Using HSE06+BSE in VASP 6.6.1, we look for the pressure at which CF4 (C2/c) reaches an energy of the first bright exciton of 9.84 eV, allowing a deviation of 0.01 eV. Before these calculations, the structures were relaxed with a different method, HSE06+D3. We cannot choose the setting freely, because runs are possible only at 0, 0.5, 1 and 1.5 GPa.

We start at 0 GPa and obtain 9.57 eV. Since the first run, made at the end of the range, gave a value that was too low, every setting that could raise it lies on the same side. We take 1 GPa next and find 9.76 eV. A linear estimate based on the last two runs places the target at roughly 1.42 GPa. At 1.5 GPa, the closest setting we can use, the result is 9.84 eV. This agrees with the target within the tolerance, which concludes the search.